### Finding the biaxial strain in the (010) plane that gives WMo3Se8 (Pmm2) a target band gap

For WMo3Se8 (Pmm2), the biaxial strain in the (010) plane is varied until the band gap comes to 0.800 eV within 0.005 eV. Runs use VASP with rev-vdW-DF2. Calculations can be run at -1.5, -0.75, 0, +0.75 and +1.5 % and at no other settings.

The search starts at -1.5 % with a result of 0.882 eV. The first run used an end of the available range and gave a value above the target. Only settings on one side remain, so 0 % is run next. It gives 0.825 eV. Drawing a straight line through the last two runs puts the target at about +0.66 %. The run at +0.75 %, nearest to it, gives 0.801 eV. The result lies within the tolerance of the target, and the search stops after three runs.